## Crystals of two elements screened for a given elastic constant C12

This search went through 8 crystals of two elements to find one with an elastic constant C12 of 127.4 GPa, within 4.0 GPa, with the elastic constant C12 obtained for each candidate in turn from vdW-DF-cx calculations in SIESTA. Before the search began, we collected the volume per atom of each candidate from earlier calculations, as shown in the table.

| candidate | volume per atom (Å³) |
|---|---|
| Sb2S3 (R-3m) | 24.1 |
| InSe (R3m) | 29.8 |
| HfO2 (P4_2/nmc) | 11.0 |
| NbN (rock salt) | 10.6 |
| NiSi2 (fluorite) | 13.4 |
| MgSe (rock salt) | 21.0 |
| TaGe (zinc blende) | 24.3 |
| ScAl3 (Cu3Au type) | 17.2 |

We used a trend seen in earlier results for crystals of two elements: a larger volume per atom mostly went with a lower elastic constant C12.

The first candidate was Sb2S3, whose elastic constant C12 came out at 27.3 GPa. The value fell short of the target, so the search turned to a crystal with a smaller volume per atom, NiSi2 at 13.4 Å³. The result was 124.7 GPa. This was the crystal in question, found after two runs.